The question is which of 14 crystals that contain aluminium has a band gap of 1.47 eV, within 0.06 eV. The band gap is calculated for one candidate at a time with LDA in FLEUR MaX-R8.1. The crystal structures had been relaxed with PBEsol beforehand.

For all candidates, the mean atomic mass is available beforehand, as listed below.

| candidate | structure | mean atomic mass (u) |
|---|---|---|
| Ba2AlSbO6 | Fm-3m | 51.94 |
| Al2Ni7Pb2 | P-6m2 | 79.93 |
| AlGa2SbAs2 | I-4m2 | 73.01 |
| ScAlIn2N4 | R3m | 44.70 |
| MnAl2Ru | P4/mmm | 52.49 |
| ScAlN2 | C2/m | 24.99 |
| AlIn2SbAs2 | P3m1 | 88.04 |
| Sc2AlInN4 | I-4m2 | 35.97 |
| Hf2Nb2AlN5 | I4/mmm | 63.98 |
| AlIn2As2P | Imm2 | 72.91 |
| MnAl | P4/mmm | 40.96 |
| Al2InP3 | P3m1 | 43.62 |
| Nb2AlC | P6_3/mmc | 56.20 |
| La2YAlO6 | P4/mmm | 48.97 |

In earlier results for crystals that contain aluminium, the mean atomic masses and band gaps mostly move in opposite directions: a higher mean atomic mass goes with a smaller band gap. The search draws on this.

The first crystal taken up is La2YAlO6, and its band gap is found to be 1.70 eV. As the value is too high, a candidate with a higher mean atomic mass is selected, namely MnAl2Ru, with 52.49 u. Its result is 0.00 eV. The result lies below the target. Moving to a lower mean atomic mass, the next candidate is Ba2AlSbO6 (51.94 u), which gives 1.49 eV. This crystal is therefore the one sought, and the search ends here.